Among 9 films with (001) faces, we seek an electron affinity of 4.22 eV, allowing a deviation of 0.10 eV. Calculations with HSE06@PBE in GPAW 26.7.0 proceed one candidate at a time. All structures enter these calculations after a prior relaxation with PBE. For each candidate, the band gap is already known from previous calculations. The table collects these values.

```
candidate     crystal structure              film  band gap (eV)
CsGaS2(001)                C2/c            13.8 Å          3.679
KBr(001)              rock salt            10.1 Å          5.359
Si(001)                    Cmcm  19.1 Å, H-capped          1.099
Mg2ZnO3(001)               Immm            18.1 Å          3.111
SrSnO3(001)                Pnma             5.8 Å          3.503
HfSiO4(001)              P2_1/c            10.0 Å          5.056
NaF(001)              rock salt             4.7 Å          7.540
Bi2Se3(001)                Pnma            17.1 Å          1.541
MoPbO4(001)              I4_1/a            15.4 Å          4.141
```

The choice of the next candidate follows a trend seen in earlier results for films with (001) faces: a larger band gap mostly comes with a smaller electron affinity.

For SrSnO3(001), our first candidate, the calculation yields 3.07 eV. This result is too low, so we turn to a crystal with a smaller band gap: Bi2Se3(001), whose band gap is 1.541 eV. It gives 4.15 eV. Bi2Se3(001) reaches 4.22 eV within the tolerance, at 4.15 eV. This ends the search.